# Searching crystals of space group P3m1 for a wanted shear modulus

Here we have 12 crystals of space group P3m1, and we want the one whose shear modulus is 58.58 GPa, give or take 2.00 GPa. The shear modulus of each candidate gets calculated with PET-OMat-S in UPET 0.3.1, one after the other.

So we start from what earlier calculations give for the mean nearest-neighbour distance of each candidate:

```
candidate   mean nearest-neighbour distance (Å)
GaCuSeS                                  2.3332
Cu6TeS5                                  2.2710
Al3CoPt4                                 2.5526
HfSi3Ge2C2                               2.1335
ScAl5N6                                  1.9210
InB2AsP2                                 2.1069
MgCuTe2                                  2.6475
Mg4SiGeO8                                1.8237
BaSrPt2AsP                               2.7522
YSc3In4N8                                2.1523
Al4GaInAs6                               2.4933
InPdSn                                   2.7697
```

Earlier results for crystals of space group P3m1 show that those with a larger mean nearest-neighbour distance mostly have a lower shear modulus, so we use that to choose.

Starting with InPdSn, we get a shear modulus of 22.40 GPa. Below the target. Next is Cu6TeS5, whose mean nearest-neighbour distance is smaller at 2.2710 Å, giving 12.10 GPa. Here the rule of thumb fails, since Cu6TeS5 ends up further from the target, so something besides the mean nearest-neighbour distance plays a part. A result below the target calls for a crystal with a smaller mean nearest-neighbour distance. The next candidate, Mg4SiGeO8 (1.8237 Å), gives 57.31 GPa. Here we have it: this crystal is the one we wanted.